Using PET-MAD-S 1.6 in UPET, I compute the maximum zone-centre phonon frequency without LO shift of one candidate after another among 13 crystals that contain magnesium until one is at 385.04 cm⁻¹ to within 20.00 cm⁻¹. The volume per atom for every candidate is known from previous runs. Here they are:

<table>
<tr><th>candidate</th><th>volume per atom (Å³)</th></tr>
<tr><td>MgZnGa (I-4m2)</td><td>20.975</td></tr>
<tr><td>MgB2 (P6/mmm)</td><td>9.376</td></tr>
<tr><td>MgSn4Te4Se (I4mm)</td><td>30.502</td></tr>
<tr><td>CaMgS2 (P4/mmm)</td><td>20.594</td></tr>
<tr><td>Mg3Hg2S5 (I-4m2)</td><td>24.038</td></tr>
<tr><td>MgZnO2 (P-4m2)</td><td>11.817</td></tr>
<tr><td>MgCu5Se3S3 (P3m1)</td><td>19.489</td></tr>
<tr><td>Li2Mg2CS (P4mm)</td><td>15.958</td></tr>
<tr><td>BaMgCl2F2 (Cm)</td><td>21.200</td></tr>
<tr><td>MgHgS2 (P3m1)</td><td>24.432</td></tr>
<tr><td>LaMg3 (Fm-3m)</td><td>26.079</td></tr>
<tr><td>MgTiF6 (R-3)</td><td>14.199</td></tr>
<tr><td>Mg4V2O9 (P-3c1)</td><td>9.933</td></tr>
</table>

Previous results for crystals that contain magnesium link a larger volume per atom with a lower maximum zone-centre phonon frequency without LO shift in most cases, and I choose the next candidate with that in mind.

The first candidate is LaMg3, and its maximum zone-centre phonon frequency without LO shift comes out as 227.10 cm⁻¹. Below target. Next candidate: CaMgS2, volume per atom 20.594 Å³, which is smaller. It gives 324.23 cm⁻¹. A straight line through the last two results puts the target at a volume per atom of about 17.160 Å³. Among those left, Li2Mg2CS comes nearest (15.958 Å³), and it gives 529.67 cm⁻¹. By a straight line through the last two points, the target lies at a volume per atom of about 19.222 Å³. Of the candidates left, MgCu5Se3S3 is closest with 19.489 Å³. It gives 379.17 cm⁻¹. Good enough: this crystal meets the target, and it took four runs.